At what share of Ga replaced by Al does the volume per atom of Ga5SbP4 (Imm2) come to 22.2 Å³? A result within 0.1 Å³ is accepted, and each run is made with GFN1-xTB in tblite 0.8.0. The settings at which a calculation may be performed are restricted to 0, 20, 60, 80 and 100 %.

A first run is made at 20 %, and a value of 23.2 Å³ is obtained. This is too high, and from a single run the direction of the next step cannot be known. A second run is therefore made at 0 %, giving 23.6 Å³. A step in the opposite direction is required, and so 80 % is chosen. It yields 22.2 Å³. Since this lies within the tolerance, no further run is needed.